This search looks for the pressure that brings the lattice parameter a of BaTiCuO4 (I4mm) to 3.6979 Å within 0.0030 Å, using MACE with MACE-MPA-0. Calculations are possible at 0, 2, 4, 6 and 8 GPa, and at no other settings.

At 0 GPa, the first calculation comes out at 3.7579 Å. So far the value is too high, and pressure usually shortens the lattice parameters. That points to 4 GPa as the next setting, and it gives 3.7267 Å.

A linear estimate from the last two runs suggests 7.7 GPa. The nearest setting on offer is 8 GPa, and it gives 3.6993 Å. This is within the tolerance of the target, so the search stops here.